This section describes how I searched for the biaxial strain in the (001) plane at which the volume per atom of Si6SnC (P-42m) equals 18.77 Å³ within 0.02 Å³, with calculations at the PBE level in VASP 6.6.1. Only -1.5, -1, -0.5 and 0 % can be used as settings.

The first run, at 0 %, gives 18.99 Å³. I found the value to be too high. As stretching a crystal usually gives it more volume, the next setting to try was -0.5 %, and it gave 18.89 Å³.

A linear estimate from the last two points gives about -1.10 %, so I chose the nearest available setting, -1 %. This yields 18.78 Å³. The value is within the tolerance, so the search was complete after three runs.

All runs discussed above are listed in the table that follows, from first to last.

| strain (%) | volume per atom (Å³) |
|---|---|
| 0 | 18.99 |
| -0.5 | 18.89 |
| -1 | 18.78 |